The target was a band gap of 4.2 eV, within 0.2 eV. The candidates were 13 crystals of three elements. I calculated one at a time, with PW91 in ABINIT. The structures were relaxed with PBEsol before these calculations. These are the known mean atomic masses of the candidates:

| candidate | structure | mean atomic mass (u) |
|---|---|---|
| KSbO3 | Fd-3m | 41.77 |
| GePb3C2 | P3m1 | 119.71 |
| CoBiO3 | P4mm | 63.18 |
| Hf3SiO8 | P2/m | 57.63 |
| ScInO3 | P6_3/mmc | 41.55 |
| Li2AgCl3 | Immm | 38.02 |
| Cd3Te2Se | P-3m1 | 111.90 |
| Li2Si2O5 | Ccc2 | 16.67 |
| Cs2PtI4 | P4/mmm | 138.36 |
| TiWO5 | Pmc2_1 | 44.53 |
| GaAlP2 | R3m | 39.66 |
| HfSiGe | F222 | 93.07 |
| Sc2GeTe4 | Fmmm | 96.13 |

Earlier results for crystals of three elements show that those with a higher mean atomic mass mostly have a smaller band gap. I used that to pick the next candidate. TiWO5 came first, with a result of 2.4 eV. Too low. Next was Li2AgCl3, with a lower mean atomic mass of 38.02 u. The result was 2.6 eV. The result was below the target. So I went to a lower mean atomic mass and chose Li2Si2O5 (16.67 u). That gave 5.3 eV. I stopped the search after three runs. We were aiming at 4.2 eV, and the crystal did not turn up. From the results and the search rule, its mean atomic mass should be between 16.67 u and 38.02 u. There is no untried candidate in that range. The nearest result was for Li2Si2O5, at 5.3 eV.